Calculations with LDA in CP2K are used to find out which share of Ge replaced by Se brings the lattice parameter c of GeO2 (rutile) to 2.865 Å, to within 0.004 Å. It should be kept in mind that runs are possible only at 0, 6.25, 12.5 and 25 %.

The first run, at 25 %, gives 2.938 Å. Since the first result was too high and it came from the setting at the very end of the range, the search had to move in the only direction left. This led to 12.5 %, which gave 2.893 Å. From the last two runs, a straight line would reach the target near 4.7 %. Since the nearest available setting is 6.25 %, the next run uses it and gives 2.875 Å. Drawing a straight line through the last two results puts the target at about 2.8 %. The closest available setting is 0 %, and there the value is 2.853 Å. The search ends without a match. The results for 0 % and 6.25 % bracket the target of 2.865 Å, but both are outside the tolerance, and there is no setting between them. The nearest result is 2.875 Å, from 6.25 %. Drawing a straight line between the two results gives an estimate of about 3.4 % for the target.